To find the biaxial strain in the (100) plane that brings the band gap of Si2GeO6 (C222) to 8.118 eV (within 0.020 eV), I ran a series of GLLB-SC calculations with GPAW 26.7.0. The crystal structures were relaxed beforehand with PBEsol, not with the method used for these values. You can't pick an arbitrary value here. Runs are possible only at -2, -1, 0, +1 and +2 %.

The first run, at 0 %, gives 8.028 eV. Too low, but a single run doesn't show the trend. A second run at +2 % gives 7.680 eV.

Since the value got further from the target, the next run goes the opposite way, to -1 %. It gives 8.123 eV. That is within the tolerance, so the search stops here.